## Solution: a crystal among crystals that contain zirconium with a set transverse speed of sound

The task is to find, among 12 crystals that contain zirconium, one whose transverse speed of sound is 2.329 km/s to within 0.100 km/s. Each candidate is calculated separately with SevenNet-0 in SevenNet 0.13.0. For all candidates, the mean atomic mass is known in advance:

```
candidate,structure,mean atomic mass (u)
ZrNb2Mn8Al,P3m1,62.0
ZrMo3N4,P-3m1,54.4
ZrHfN2,P-3m1,74.4
Zr3Tl,Pm-3n,119.5
ZrTaC,R3m,94.7
ZrWN,P3m1,96.4
ZrSiC2,P6_3mc,35.8
ZrHfN2,C2/m,74.4
ZrHfTi6N8,Amm2,41.8
BaZrAl2O6,P4/mmm,37.9
Zr3HfO8,P1,48.3
ZrV3,Fm-3m,61.0
```

For crystals that contain zirconium, earlier results show that mean atomic mass and transverse speed of sound mostly move in opposite directions: a higher mean atomic mass usually means a lower transverse speed of sound. The choice follows from this. The first candidate is Zr3HfO8, with a transverse speed of sound of 3.479 km/s. Since the value is too high, we choose ZrHfN2 (P-3m1), whose mean atomic mass is higher, at 74.4 u. Its result is 3.211 km/s. The result is above the target. We therefore turn to a crystal with a higher mean atomic mass, namely ZrTaC (94.7 u), and obtain 2.264 km/s. The search is therefore complete after three runs, and this crystal is the answer.